We want to find the strain along [010] under uniaxial stress at which Zr4TeO7 (Pmm2) has a transverse strain of -0.3 %, to within 0.1 %. The calculations are done with PET-OMAD-S in UPET 0.3.1. The runs can only be carried out at the following settings: -2.4, -1.2, +1.2 and +2.4 %.

The first run, at +2.4 %, gives -0.6 %. Known from physics: a crystal that is stretched in one direction usually shrinks across it. With the current value too low, the search moves to -1.2 % and obtains 0.3 %.

From a linear estimate through the two most recent runs, the target should lie at about +1.2 %. The next run is at +1.2 %, the nearest available setting, and gives -0.3 %. Since this value is within the tolerance, we stop here, after three runs.